The question is which of 10 crystals that contain tin has an elastic constant C44 of 15.10 GPa, within 1.00 GPa. We calculate the elastic constant C44 one candidate at a time, with optB88-vdW in CP2K. For each candidate the formation energy is known from earlier calculations, and the values are as follows.

| candidate | formation energy (eV/atom) |
|---|---|
| SnSeS (P3m1) | -0.37 |
| SnBiSbTe4 (R3m) | -0.23 |
| Sn3Se5S (P3m1) | -0.32 |
| PtSnS4 (P-3m1) | -0.50 |
| SiSn (zinc blende) | 0.17 |
| GeSnN2 (R-3m) | 0.51 |
| SnS2 (CdI2 type) | -0.48 |
| SnPbTeS (P4/mmm) | -0.42 |
| WSnSe2S2 (P3m1) | -0.34 |
| GeSn2Te2Se (P-3m1) | -0.29 |

Among crystals that contain tin, a higher formation energy has mostly gone with a higher elastic constant C44 in earlier results. We use this to decide which candidate to try.

The search begins with GeSnN2, whose elastic constant C44 turns out to be 56.12 GPa.

The result exceeds the target. Next comes SnBiSbTe4, with a lower formation energy of -0.23 eV/atom, and it gives 25.14 GPa.

From a linear estimate based on the last two results, the target lies at a formation energy of about -0.47 eV/atom. The nearest remaining candidate, SnS2 with -0.48 eV/atom, gives 11.76 GPa.

The straight line through the two most recent results meets the target at a formation energy near -0.42 eV/atom. So SnPbTeS is next, at -0.42 eV/atom, and it gives 15.72 GPa.

This crystal satisfies the requirement, and we can stop after four runs.